For GeSe (rock salt), we search for the biaxial strain in the (100) plane that yields a volume per atom of 22.95 Å³ within 0.04 Å³, running rev-vdW-DF2 calculations in VASP. Only the settings -0.8, 0, +0.8 and +1.6 % enter the calculations, so the answer must come from among them.

The search starts at −0.8 %, where the result is 22.15 Å³.

The value so far is too low. Since stretching a crystal usually gives it more volume, the search moves to 0 %, which gives 22.41 Å³.

A straight line through the last two runs reaches the target at about +1.66 %. The nearest available setting is +1.6 %, and it gives 22.94 Å³.

With this result inside the tolerance, the search concludes.